You vary the strain along [1-100] under uniaxial stress for Si2GeN4 (R3m) until its effective electron mass comes to 0.482 mₑ within 0.020 mₑ. The calculations run in tblite 0.8.0 with GFN1-xTB. You can run the calculation only at -2.4, -1.2, 0, +1.2 and +2.4 %.

The search begins at −2.4 %, which gives 1.010 mₑ. The first value is too high, and the setting behind it already lies at the edge of the range. The remaining candidates all lie on one side, and 0 % comes next. It yields 0.599 mₑ. Drawing a straight line through the last two results puts the target near +0.7 %. The run at +1.2 %, the nearest setting, gives 0.520 mₑ.

That step helps but falls short, so you go on to +2.4 %, which yields 0.469 mₑ. The value is within the tolerance, and the search ends after four runs. Exactly 0.482 mₑ corresponds to about +2.09 %, interpolated between the runs.